You wanted to know at which pressure Sc2Al2InN5 (Immm) has a lattice parameter b of 4.515 Å, to within 0.002 Å. I ran SevenNet-l3i5 in SevenNet at several settings to find out. The setup allows runs at 0, 1.5, 3, 4.5 and 6 GPa, but not at any other setting.

I started at 4.5 GPa, which gave 4.478 Å. With the current value too low, and given that pressure usually shortens the lattice parameters, the sensible next step was 1.5 GPa. It produced 4.503 Å. A linear estimate from the last two runs gives about 0.1 GPa. Running at 0 GPa, the nearest setting available, gave 4.516 Å. Since that falls inside the tolerance, no further runs were needed. In total it took three runs.

The table that follows lists the same runs again, in the order in which they were made.

```
pressure (GPa)  b (Å)
4.5             4.478
1.5             4.503
0               4.516
```